This section records a search among 14 crystals that contain magnesium for one with a minimum direct gap of 2.383 eV, within 0.100 eV. Each candidate was calculated in turn with mBJ in VASP 6.6.1. The structures used here were relaxed beforehand with r2SCAN.

For all candidates, the mean atomic mass was known beforehand. It is listed here.

| candidate | structure | mean atomic mass (u) |
|---|---|---|
| Mg4Zn3O7 | R-3m | 29 |
| Mg3As2 | P-3m1 | 45 |
| MgSe | R3m | 52 |
| MgS | R3m | 28 |
| MgZnO2 | Cm | 30 |
| MgTe | R3m | 76 |
| Mg3Zn3In4N8 | C2 | 47 |
| MgCd2O3 | P3m1 | 50 |
| MgCdO2 | R3m | 42 |
| Mg3ZnTe4 | Cmmm | 81 |
| MgHg2O3 | P3m1 | 79 |
| MgSiAs2 | I-42d | 51 |
| LaMgScO4 | I4mm | 39 |
| MgVAsO6 | Cm | 27 |

For crystals that contain magnesium, earlier results indicate that a higher mean atomic mass mostly goes with a smaller value of minimum direct gap, and I chose the candidates with this in mind.

My first calculation was for MgVAsO6. The result is 2.963 eV. That is too high, so I turned next to a crystal with a higher mean atomic mass: MgZnO2, whose mean atomic mass is 30 u. It gives 3.911 eV. The result for MgZnO2 moved away from the target, against the rule of thumb, so the mean atomic mass is not all that counts. I continue the search. Since the result is too high, the next candidate has a higher mean atomic mass. I chose MgCd2O3 (50 u), which gives 1.883 eV. A straight line through the last two results puts the target at a mean atomic mass of about 45 u. Of the remaining candidates, Mg3As2 comes closest (45 u), and it gives 1.830 eV. Here the result for Mg3As2 went against the rule of thumb, away from the target. Since the mean atomic mass does not settle it, the search continues. Since the result is too low, the next candidate has a lower mean atomic mass. I chose LaMgScO4 (39 u), which gives 4.115 eV. A straight line through the last two results puts the target at a mean atomic mass of about 44 u. Of the remaining candidates, MgCdO2 comes nearest, at 42 u. It gives 2.403 eV. This is the crystal sought, with a value that matches 2.383 eV within the tolerance.